A step-by-step screen of crystals of four elements for a wanted volume per atom

In this example we have 13 crystals of four elements and want to find one whose volume per atom is 14.0 Å³, within 0.4 Å³. The volume per atom is calculated for one candidate at a time, using LDA in VASP 6.6.1. We already know the mean atomic mass for all candidates, and it is listed below.

| candidate | structure | mean atomic mass (u) |
|---|---|---|
| CdCu2GeSe4 | I-42m | 78.50 |
| KHCO2 | Cmcm | 16.82 |
| CsLiMoO4 | F-43m | 42.83 |
| CsMgBiO3 | R3m | 69.03 |
| SrLi2SnS4 | I-42m | 43.56 |
| Sr2ZnHO6 | Fm-3m | 33.76 |
| K2LiAsF6 | Fm-3m | 27.40 |
| Cs2InAgBr6 | Fm-3m | 96.79 |
| InGaZnO4 | R3m | 44.85 |
| Rb2LiNbF6 | Fm-3m | 38.48 |
| Ba2ScNbO6 | Fm-3m | 50.85 |
| Ba2YCu3O6 | P4/mmm | 54.18 |
| Cu2HgSiSe4 | Pmn2_1 | 83.96 |

We can let earlier results guide the search. Among crystals of four elements, those with a higher mean atomic mass have mostly also shown a larger volume per atom.

For Cu2HgSiSe4, the first candidate, the result is 21.5 Å³. To bring the value down toward the target, we pick a crystal with a lower mean atomic mass, namely Ba2YCu3O6 with 54.18 u. It yields 14.0 Å³. Since this result falls within the tolerance, we have found the crystal that matches 14.0 Å³, after two runs.